At which share of As replaced by Te does the distance to the site's neighbours of Al6SbAs4P (C222) reach 2.70 Å, within 0.01 Å? We answer this with a series of LDA calculations in CP2K 2026.2. Because the runs could be performed only at 0, 6.25, 12.5 and 25 %, the search for the wanted value is restricted to these settings.

A first calculation at 0 % gives 2.44 Å. With the first run at a limit of the range and its value too low, the search could move in one direction only. It turned next to 6.25 %, and the result was 2.67 Å. Since the last change was in the right direction but too small, we go further to 12.5 % and obtain 2.68 Å. A straight line through the last two runs reaches the target at about 25.0 %. The nearest available setting is 25 %, which gives 2.71 Å. That is close enough to the target of 2.70 Å, and the search is complete after four runs.